From 14 crystals of space group Imm2, a crystal is to be identified whose maximum zone-centre phonon frequency without LO shift is 496.42 cm⁻¹, within 10.00 cm⁻¹. The maximum zone-centre phonon frequency without LO shift is obtained one candidate at a time from PBEsol calculations in GPAW 26.7.0. The mean nearest-neighbour distance of each candidate is known from earlier calculations and is listed below.

| candidate | mean nearest-neighbour distance (Å) |
|---|---|
| Al3SbAs2 | 2.49 |
| CdHg2Te2S | 2.69 |
| GaIn2BiSb2 | 2.76 |
| Ga3Sb2As | 2.53 |
| Si3Ge | 2.37 |
| Zn3Te2Se | 2.51 |
| Li2SnTe3 | 2.71 |
| Li2SiTe3 | 2.56 |
| InB2Sb2As | 2.24 |
| Al3Sb2As | 2.53 |
| AlIn2As2P | 2.47 |
| Al2InSbAs2 | 2.52 |
| Al2InAsP2 | 2.42 |
| SiGe4Sn | 2.48 |

Among crystals of space group Imm2, the maximum zone-centre phonon frequency without LO shift has in earlier results mostly fallen as the mean nearest-neighbour distance rises, and the search is guided accordingly.

The search begins with Zn3Te2Se. Its maximum zone-centre phonon frequency without LO shift is calculated to be 215.14 cm⁻¹. To raise the result, the search moves to a smaller mean nearest-neighbour distance: InB2Sb2As, with 2.24 Å, gives 592.69 cm⁻¹. The last two results suggest, by a linear estimate, a mean nearest-neighbour distance of about 2.31 Å. Si3Ge is closest among those left, at 2.37 Å. It yields 490.23 cm⁻¹. This lies within the tolerance, and the crystal is accordingly the one sought.